### Reaching a wanted electron affinity in Na3P (P6_3/mmc) by adjusting the thickness of a film with (0001) faces

We now ask at which thickness of a film with (0001) faces the electron affinity of Na3P (P6_3/mmc) reaches 1.64 eV, to within 0.01 eV, and we answer this with calculations using LDA in SIESTA. In answering this, we are restricted to the settings at which a run can be made, namely 4.4, 8.8, 13.2 and 17.5 Å.

Our first run is made at 13.2 Å and returns 1.80 eV.
We are above the target and need a second point to see which way to go. At 4.4 Å the calculation gives 1.64 eV.
Since this is within the tolerance of the target, the search ends at this point.